The question here is at which strain along [0001] under uniaxial stress the mean nearest-neighbour distance of NbN (NiAs type) reaches 2.199 Å, to within 0.001 Å. We answer it with PBEsol calculations in GPAW. The runs are restricted to 0, +0.8, +1.6 and +2.4 %. No other settings can be used.

We start at +0.8 %, which gives 2.194 Å. The value so far is too low. Since stretching a crystal usually moves its atoms apart, the next run moves to +1.6 %, which gives 2.199 Å. That is close enough to the target of 2.199 Å, and the search stops after two runs.